### Selecting a crystal by band gap among crystals of space group R-3m

Here, 13 crystals of space group R-3m are candidates, and the task is to find one whose band gap is 1.91 eV, within 0.20 eV. Band gap is calculated for each in turn with SCAN in VASP.

Each candidate's mean nearest-neighbour distance, known from earlier calculations, is given in the following table.

| candidate | mean nearest-neighbour distance (Å) |
|---|---|
| NaRhO2 | 2.1408 |
| TaW4 | 2.7204 |
| IrRu | 2.6426 |
| Zr2Hf2TiN5 | 2.2276 |
| Hf2InFe4As | 2.5126 |
| MgZrN2 | 2.2357 |
| MgHfN2 | 2.2066 |
| MgTiN2 | 2.1076 |
| GaAl3N4 | 2.0302 |
| LiRhO2 | 2.0838 |
| ScAuSe2 | 2.4574 |
| ScInTe2 | 3.0599 |
| CaCN2 | 1.5334 |

The choice is guided by earlier results for crystals of space group R-3m: those with a larger mean nearest-neighbour distance mostly have a smaller band gap.

GaAl3N4 is the first candidate. Its band gap is 3.78 eV.

Too high. Next comes Hf2InFe4As, whose mean nearest-neighbour distance is larger at 2.5126 Å, and it gives 0.49 eV.

The last two results, joined by a straight line, suggest a mean nearest-neighbour distance near 2.3044 Å. Next is MgZrN2 (2.2357 Å), the closest remaining, with 1.42 eV.

A straight line through the last two results puts the target at a mean nearest-neighbour distance of about 2.0898 Å. Of those left, LiRhO2 comes nearest (2.0838 Å), and it gives 2.08 eV.

That value lies within the tolerance, and the search among crystals ends here after four runs.